## Tuning the c-axis product of resistivity and mean free path of CuPt (R-3m) by biaxial strain in the (0001) plane

The aim is to find the biaxial strain in the (0001) plane that brings the c-axis product of resistivity and mean free path of CuPt (R-3m) to 15.27 ×10⁻¹⁶ Ω m², to within 0.20 ×10⁻¹⁶ Ω m². Calculations use r2SCAN in the unnamed code. The available settings are 0, +1, +2 and +3 %, and runs are limited to these.

Starting at +1 %, the calculation yields 16.64 ×10⁻¹⁶ Ω m². The value is above the target. With only one point, the direction is unclear, so we try +3 % and get 18.87 ×10⁻¹⁶ Ω m². From a straight line through the two latest results, the target should lie near −0.2 %. The closest setting, 0 %, gives 15.27 ×10⁻¹⁶ Ω m². With 15.27 ×10⁻¹⁶ Ω m² at 0 %, the target of 15.27 ×10⁻¹⁶ Ω m² is met after three runs.